In this exercise, the bulk modulus of 10 crystals of space group P-6m2 is calculated one at a time with HSE06 in the unnamed plane-wave code until one comes within 10.0 GPa of 81.6 GPa. Known from earlier calculations, the mean nearest-neighbour distance of each candidate is given in the following table.

| candidate | mean nearest-neighbour distance (Å) |
|---|---|
| Ta3WN4 | 2.20 |
| WMo3N4 | 2.14 |
| CrMoP2 | 2.35 |
| Sr2NiCuAs2 | 2.67 |
| LaAlGa | 2.80 |
| Sr2NiCuP2 | 2.59 |
| Sr2NiCuSb2 | 2.83 |
| BaSrO2 | 2.63 |
| Ti3MoN4 | 2.12 |
| V3MoN4 | 2.06 |

For crystals of space group P-6m2, the mean nearest-neighbour distance and the bulk modulus mostly move in opposite directions in earlier results, with a larger mean nearest-neighbour distance going with a lower bulk modulus. The choice below follows this. The search begins with Ta3WN4, whose bulk modulus is 384.4 GPa. Since the result is too high, we pick a crystal with a larger mean nearest-neighbour distance, namely LaAlGa (2.80 Å), and get 68.2 GPa. Since the result is too low, we pick a crystal with a smaller mean nearest-neighbour distance, namely Sr2NiCuAs2 (2.67 Å), and get 66.2 GPa. The result for Sr2NiCuAs2 moved away from the target, against the rule of thumb, so mean nearest-neighbour distance is not all that counts. The search goes on. Since the result is too low, we pick a crystal with a smaller mean nearest-neighbour distance, namely BaSrO2 (2.63 Å), and get 80.8 GPa. That is within the tolerance, so this crystal is the answer, found after four runs.